Candidates for a given mean nearest-neighbour distance from crystals of space group P3m1 that contain arsenic

Among 10 crystals of space group P3m1 that contain arsenic, which one has a mean nearest-neighbour distance of 2.729 Å? The tolerance is 0.020 Å. Candidates are calculated one after another with PET-OMAD-S in UPET.

The known mean atomic mass of each candidate is given in the following table.

```
candidate   mean atomic mass (u)
B4AsN3                        20
SrZnCdAs2                     83
ZnPbAsP                       95
GaIn2AsN2                     67
Al4Ga4AsP7                    42
AlIn5As3P3                    77
Al2GaAsP2                     43
AlIn5AsP5                     69
Ga4AsN3                       49
Al4AsN3                       28
```

Among crystals of space group P3m1 that contain arsenic, a higher mean atomic mass mostly goes with a larger mean nearest-neighbour distance. The search uses this rule to choose the next candidate. We start with Al2GaAsP2. The calculation gives 2.376 Å. The result falls short of the target. So we choose AlIn5AsP5, whose mean atomic mass is higher at 69 u. Its result is 2.506 Å. The value is below the target. The next candidate needs a higher mean atomic mass. SrZnCdAs2 has 83 u and gives 2.723 Å. This matches the target of 2.729 Å within the tolerance. It is the crystal that was sought.